Which of 13 crystals that contain phosphorus has a minimum direct gap of 5.68 eV (tolerance 0.20 eV)? Candidates are evaluated sequentially with PBE in CP2K. Structural relaxation was performed with PBEsol before the property calculations. The candidates and their known mean atomic mass:

| candidate | structure | mean atomic mass (u) |
|---|---|---|
| GaIn6P7 | R3m | 69.68 |
| AlIn2SbP2 | Imm2 | 73.39 |
| BPO4 | I-4 | 17.63 |
| Al6Sb3As2P | P3m1 | 59.00 |
| SiGe5P8 | Cc | 45.64 |
| Al8Sb4AsP3 | R3m | 54.42 |
| SnPN3 | Amm2 | 38.34 |
| BPSe4 | I-4 | 59.61 |
| Al2In3P5 | Imm2 | 55.33 |
| AlCuSn2P4 | I-4 | 56.48 |
| BPS4 | I-4 | 28.34 |
| KAg2PS4 | I-42m | 51.76 |
| AlPO4 | I-4 | 20.33 |

The selection is guided by earlier results for crystals that contain phosphorus: in these, the minimum direct gap mostly falls as the mean atomic mass rises.

1. The first candidate, AlIn2SbP2, gives a minimum direct gap of 0.35 eV.
2. The value falls short of the target. BPS4, whose mean atomic mass is lower at 28.34 u, is calculated next. It gives 2.39 eV.
3. The last value lies below the target. Moving to a lower mean atomic mass, BPO4 (17.63 u) is calculated, and 7.59 eV is obtained.
4. A straight line through the last two results places the target at a mean atomic mass of about 21.56 u. The closest remaining candidate is AlPO4 (20.33 u), which gives 5.75 eV.

As this result lies within tolerance of the target value, this crystal is the one sought.